Minimum direct gap of VGaS4 (Cmcm) as a function of biaxial strain in the (001) plane

We search for the biaxial strain in the (001) plane that brings the minimum direct gap of VGaS4 (Cmcm) to 0.63 eV ± 0.01 eV, using PBEsol in VASP. Only -1.6, -0.8, 0, +0.8 and +1.6 % can be used as settings for the runs.

The search begins at 0 %, with a result of 0.55 eV. The result falls short of the target. A run at −1.6 % shows which way to move, giving 0.30 eV. A straight line through the two latest results crosses the target at roughly +0.51 %. With +0.8 % as the nearest available setting, the run gives 0.59 eV. The last step helped but fell short. The run at +1.6 %, further along, gives 0.62 eV. With 0.62 eV at +1.6 %, the target of 0.63 eV is reached in four runs.

Table of all runs in chronological order:

```
strain (%)  minimum direct gap (eV)
0                              0.55
−1.6                           0.30
0.8                            0.59
1.6                            0.62
```